Which of 11 point defects in crystals that contain tellurium had a defect formation energy of 1.2 eV, within 0.1 eV? To find out, we calculated the defect formation energy of one candidate at a time, using PBEsol in VASP. Before starting, we collected the maximum shift of a host atom of every candidate from earlier calculations, as shown in the following table.

```
candidate    crystal structure                                                                         defect  max. shift of a host atom (Å)
GeTe                       R3m  Ge-on-Te antisite, −1.5% biaxial strain in the (0001) plane, cell of 32 atoms                          0.319
ScBiTe2Se                    –             Se-on-Te antisite (next to 2 Bi and 1 Sc), sheet, cell of 20 atoms                          0.087
PdPtTe4                   P2/m                           Te vacancy (next to 2 Pd and 1 Pt), cell of 23 atoms                          0.132
BiSbTe2Se                   P1                    Sb-on-Bi antisite (next to 4 Se and 2 Te), cell of 30 atoms                          0.095
PdPtTe2Se2                  Pm                                            Se-on-Pd antisite, cell of 24 atoms                          0.285
Bi3SbTe3Se3                  –                    Te vacancy (next to 5 Bi and 1 Sb), sheet, cell of 19 atoms                          0.335
Sc2Te2Se                     –                                            Se vacancy, sheet, cell of 34 atoms                          0.291
PtTe2                CdI2 type                                                   Pt vacancy, cell of 26 atoms                          0.119
MgHgTe2                    R3m                                                   Mg vacancy, cell of 27 atoms                          0.348
Zn3Cd3Te5Se               P3m1                              Cd-on-Te antisite (site 5 of 5), cell of 36 atoms                          0.868
Cd5Te2SeS2                 R3m                                      S vacancy (site 2 of 2), cell of 29 atoms                          0.823
```

Our choice was guided by earlier results for point defects in crystals that contain tellurium. In those, a larger maximum shift of a host atom had mostly come with a higher defect formation energy. The first candidate was the Te vacancy in Bi3SbTe3Se3, and its defect formation energy came out as 1.7 eV. This was too high, so next we chose a crystal with a smaller maximum shift of a host atom: the Se-on-Pd antisite in PdPtTe2Se2, whose maximum shift of a host atom is 0.285 Å. It gave 1.2 eV. Since this matched the target of 1.2 eV closely enough, we had found the crystal we wanted.